Finding the biaxial strain in the (010) plane that gives ZnBeTeSe (Pmm2) a chosen band gap

At which biaxial strain in the (010) plane does the band gap of ZnBeTeSe (Pmm2) come to 1.20 eV, within 0.02 eV? We answer this with AM05 calculations in Quantum ESPRESSO. A separate relaxation with r2SCAN gave the crystal structures. The search is limited to the settings -3, -2, -1 and 0 %.

The search begins at 0 %. This gives 1.43 eV. An extreme setting was tried first. The value there is too high. Only one direction is left open. Setting -1 % is run next. It yields 1.33 eV.

From the last two runs, a straight line gives about -2.3 %. We take -2 %, the nearest setting. It returns 1.21 eV. This is within the tolerance. The search ends.